For KInP2S7 (C2), we search for the biaxial strain in the (001) plane at which the band gap equals 1.896 eV within 0.007 eV. All runs use LDA in SIESTA 5.4.2. All structures were relaxed with PBEsol before these calculations. Only -2.25, -1.5, -0.75 and 0 % are available as settings for the runs.

The search begins at -1.5 %, which gives 1.868 eV. The value is too low. A single run cannot show the direction, so a second run at -0.75 % follows and gives 1.893 eV. This matches the target 1.896 eV within the tolerance, so no further run is needed. The search uses two runs.